This section determines, by calculation with PET-MAD-S 1.6 in UPET 0.3.1, the biaxial strain in the (111) plane that gives Cs4SeS4 (P-43m) a volume per atom of 38.387 Å³ to within 0.100 Å³. At settings other than 0, +1.5, +3 and +4.5 %, no runs could be done.

The first run, at +3 %, gives 39.027 Å³.

It is known that stretching a crystal usually gives it more volume. With the current value too high, the search therefore moves to 0 %, where the result is 37.788 Å³.

Drawing a straight line through the two most recent results gives an estimate of about +1.5 %. At the nearest available setting, +1.5 %, the value is 38.383 Å³.

This result is close enough to the target of 38.387 Å³, so the search stops here, after three runs in total.